We search 13 crystals of two elements for a cohesive energy of 5.516 eV/atom, allowing 0.100 eV/atom. One candidate at a time is calculated with AFQMC in the unnamed code with VASP 6.6.1. The crystal structures had been relaxed with r2SCAN before these calculations. For all candidates, the mean atomic mass is known in advance:

\begin{tabular}{lr}
\hline
candidate & mean atomic mass (u) \\
\hline
SrO2 (I4/mmm) & 39.87 \\
SiS2 (rutile) & 30.74 \\
CaC2 (P4\_2/mnm) & 21.37 \\
AlP (P4\_2/mnm) & 28.98 \\
Rb2O (antifluorite) & 62.31 \\
GaN (wurtzite) & 41.87 \\
AlSb (P4\_2/mnm) & 74.37 \\
SnSe2 (I-42d) & 92.22 \\
BaO (NiAs type) & 76.66 \\
SiN (Pnnm) & 21.05 \\
AlAs (wurtzite) & 50.95 \\
CaC2 (C2/m) & 21.37 \\
CaF2 (fluorite) & 26.02 \\
\hline
\end{tabular}

The choice of candidate rests on a trend from earlier results for crystals of two elements. Those with a higher mean atomic mass mostly show a lower cohesive energy. The first candidate is SrO2, with a cohesive energy of 4.498 eV/atom. The value falls short of the target. A crystal with a lower mean atomic mass is next, SiN with 21.05 u, and it gives 5.778 eV/atom. The linear estimate from the last two results places the target near a mean atomic mass of 24.90 u. The closest candidate left is CaF2 (26.02 u), which yields 5.449 eV/atom. This crystal is the one sought, and the search ends.